**Searching among crystals that contain aluminium for a crystal with a set density**

Which of 11 crystals that contain aluminium has a density of 5.74 g/cm³, within 0.20 g/cm³? I calculate the density with MACE-MPA-0 in MACE, one candidate at a time.

I start from the known mean atomic mass of the candidates, listed here.

```
candidate  structure  mean atomic mass (u)
Sr2TaAlS6       C2/m                    58
GdAl3Au         I4mm                    87
AlIn5WO12         P1                    51
MgAl4         I4/mmm                    26
AlGa2InO6         R3                    38
Al2GaInN4       P3m1                    37
Al2Fe         P4/mmm                    37
TaAlAgIr       F-43m                   127
LaAl3Pd2      P6/mmm                    72
Ca3AlN3       P4/mmm                    27
TiNbAl6       P4/mmm                    38
```

In earlier results for crystals that contain aluminium, the density was mostly higher when the mean atomic mass was higher. This guides the search.

First I calculate TiNbAl6 and get 4.01 g/cm³.

Since this falls short, the next candidate should have a higher mean atomic mass. I choose Sr2TaAlS6, at 58 u, and get 4.37 g/cm³.

Too low, so I move to a higher mean atomic mass and pick GdAl3Au (87 u). The result is 7.29 g/cm³.

A straight line through the last two results puts the target at a mean atomic mass of about 72 u. Of the candidates left, LaAl3Pd2 comes nearest, with 72 u, and it gives 6.29 g/cm³.

After four runs, I stopped the search at this point. The results so far and the rule guiding the search place the wanted crystal at a mean atomic mass between 58 u and 72 u, yet none of the candidates I have not tried falls in that interval. The closest result was that of LaAl3Pd2, at 6.29 g/cm³.